The task is to determine the pressure that brings the lattice parameter c of Sc3Al2InN6 (P3m1) to 14.98 Å, allowing a deviation of 0.01 Å. Each run is a PET-OMAD-S calculation in UPET. Consider only 0, 2, 4, 6 and 8 GPa, since runs at any other setting are not possible here.

Start with 2 GPa. The result is 15.11 Å. The current result is too high. It is known that pressure usually shortens the lattice parameters. The search therefore moves to 6 GPa, which gives 15.02 Å.

A linear estimate based on the last two runs gives about 7.8 GPa. At 8 GPa, the nearest available setting, the result is 14.98 Å. This lies within the tolerance, and the search ends.